### Which value of the biaxial strain in the (11-20) plane gives Ba3SrSi8 (R32) the required in-plane stress

The task: find the biaxial strain in the (11-20) plane at which Ba3SrSi8 (R32) has an in-plane stress of -1.8 GPa, give or take 0.2 GPa. Each trial is a PBEsol calculation run in VASP. Only the settings -1.6, -0.8, +0.8 and +1.6 % are open to us, so we work with these.

At -0.8 %, the first calculation gives -1.1 GPa. So far the result is too high. Here it helps that more stretching needs more tensile stress. Following that, we move to -1.6 %, which gives -2.2 GPa. Settings -1.6 % and -0.8 % sit next to each other and bracket the target of -1.8 GPa, but both results fall outside the tolerance. So there is no setting to report, only the closest one, -1.6 %, which gives -2.2 GPa. Interpolating linearly between the two gives an estimate of about -1.31 %.